Which of 13 films that contain tin reaches a surface energy of 1.91 J/m², within 0.08 J/m²? To answer this, I computed the surface energy of one candidate at a time with r2SCAN in VASP 6.6.1. The mean nearest-neighbour distance of every candidate is known from earlier calculations and is given in the following table.

```
candidate	crystal structure	film	mean nearest-neighbour distance (Å)
GaSnTe2(110)	P4/mmm	9.1 Å	2.990
SnTe(001)	rock salt	15.7 Å	3.043
Ca2GeSn(010)	Amm2	7.0 Å	2.884
HfSnS4(110)	Imma	5.2 Å	2.390
TiRu2Sn(110)	Heusler	8.8 Å	2.590
Sn2TeSe(11-20)	R-3m	8.7 Å	2.822
Sn3N4(0001)	P6_3/m	5.2 Å	2.005
SnS2(001)	Fd-3m	10.5 Å	2.525
Si2SnN4(010)	P2_1/m	4.6 Å	1.726
GeSnSe2(110)	Cmc2_1	12.5 Å	2.609
SnPb4Te5(11-20)	R-3m	9.1 Å	3.038
Cu2AgSn(11-20)	P-6m2	4.1 Å	2.499
AuSn4(001)	Ccce	9.8 Å	2.787
```

For films that contain tin, previous results indicate that the surface energy is mostly lower when the mean nearest-neighbour distance is larger. This guided my selection. I started the search with AuSn4(001), whose surface energy came out as 0.44 J/m². That is too low. Moving to a smaller mean nearest-neighbour distance, I calculated Sn3N4(0001), whose mean nearest-neighbour distance is 2.005 Å, and found 1.85 J/m². This crystal is therefore the one I was looking for.